The aim was to find which of 8 crystals that contain sodium had an effective electron mass of 0.06 mₑ, within 0.01 mₑ. The effective electron mass was calculated with HSE06 in the unnamed plane-wave code for one candidate at a time. The following table records the band gap of the candidates, taken from calculations made earlier.

```
candidate      structure  band gap (eV)
Na3VTe4            P-43m           2.00
Na3P           ReO3 type           0.92
NaInS2             I-42d           3.09
Ba2Na4SrCaBi4       C2/m           0.51
NaZn2AlTe4         I-42m           2.10
NaTaO3               R3c           4.34
Na2GaInS4            I-4           3.40
NaCdAgSiS4           I-4           2.57
```

Earlier work on crystals that contain sodium had shown a general tendency for a larger band gap to accompany a larger effective electron mass, and the search followed this tendency.

NaZn2AlTe4 was calculated first, and its effective electron mass was found to be 0.16 mₑ.

Being too high, the result led to the choice of Na3P, a crystal with a smaller band gap of 0.92 eV, which yielded 0.24 mₑ.

Contrary to the rule of thumb, the calculation for Na3P led away from the target. The band gap was therefore not a complete guide. As the value exceeded the target, the next candidate was Ba2Na4SrCaBi4, whose band gap was smaller at 0.51 eV. The result was 0.06 mₑ.

The crystal was therefore the one sought, and the search concluded.